**Locating the thickness of a film with (010) faces that yields a desired work function for Al3Cu (C2/m)**

The aim is a work function of 4.245 eV (tolerance 0.020 eV) for Al3Cu (C2/m), to be reached by varying the thickness of a film with (010) faces. Calculations use PBEsol in VASP. Runs can be carried out only at 4.2, 5.6, 7 and 8.4 Å, with no intermediate settings.

The first run, at 8.4 Å, gives 4.109 eV.

The first run used a setting at one end of the available range and gave a value below the target, so only settings on one side remain. The next run, at 7 Å, gives 4.237 eV. The search is complete after two runs, since this value matches the target within the tolerance.